# Matching a target formation energy within a set of crystals of space group Amm2

11 crystals of space group Amm2 are candidates. Goal: formation energy -1.41 eV/atom within 0.06 eV/atom. The formation energy of each is computed in turn with PBEsol in the unnamed code. Earlier calculations give the following values of volume per atom for the candidates.

| candidate | volume per atom (Å³) |
|---|---|
| Y2Mn2AlSb | 20.339 |
| Si5Pb3 | 26.455 |
| Si5Ge3 | 20.959 |
| ZrNbSi8Ge2 | 16.726 |
| Ga4SiSnO10 | 10.990 |
| Ta2W3CN4 | 10.335 |
| ZrTi3N2 | 12.953 |
| LiGaS2 | 18.682 |
| Cr2TeSe | 19.269 |
| WMoSiGe3 | 14.474 |
| Si5Sn3 | 24.895 |

Guide for the choice: in earlier results on crystals of space group Amm2, those with a larger volume per atom mostly had a higher formation energy. The search begins with Si5Pb3, which gives 0.36 eV/atom. A candidate with a smaller volume per atom should bring the value down. The next one is ZrTi3N2, whose volume per atom is 12.953 Å³, and it gives -1.41 eV/atom. This crystal satisfies the search for -1.41 eV/atom. Total: two runs.